There are 11 crystals that contain nitrogen. We need one with a band gap of 3.3 eV within 0.1 eV. Each candidate is run separately with PBEsol in GPAW.

Candidates and their known mean atomic mass:

\begin{tabular}{lr}
\hline
candidate & mean atomic mass (u) \\
\hline
TiGeN2O (Cc) & 33 \\
ZrTiVN3 (P-3m1) & 39 \\
Hf3Ti2WN6 (C2/m) & 75 \\
ZnSnN2 (R-3m) & 53 \\
HfMoN2 (P-3m1) & 76 \\
Ta2W2CN3 (Fmm2) & 98 \\
Ca3SbN (Pm-3m) & 51 \\
Zr3RuN4 (I4/mmm) & 54 \\
GaBN2 (P3m1) & 27 \\
Sr6BiAsN2 (Fm-3m) & 84 \\
Al3In2P4N (Cm) & 45 \\
\hline
\end{tabular}

For crystals that contain nitrogen, earlier results show a trend: those with a higher mean atomic mass mostly have a smaller band gap. The search uses this.

First candidate: Zr3RuN4. Its band gap is 0.0 eV.

Too low. We choose GaBN2, with a lower mean atomic mass of 27 u. It gives 3.3 eV.

This is the crystal that was looked for. The search ends after two runs.